Sought: the share of Sn replaced by Ge at which the lattice parameter a of SnO2 (rutile) reaches 4.819 Å, within 0.020 Å. This is answered by calculations with PBE in Quantum ESPRESSO 7.5. The available settings are limited to 0, 25, 50, 75 and 100 %.

At 100 %, the first result is 4.489 Å. The result from the first run, made at one end of the settings, is too low. The search is thus confined to one side, and 75 % follows. The value obtained is 4.583 Å. The last change moved toward the target without reaching it. At 50 %, further along, 4.678 Å is obtained. Progress was made in the right direction, but more is needed. A run at 0 % gives 4.828 Å. This is close enough to the target. The search was completed in four runs.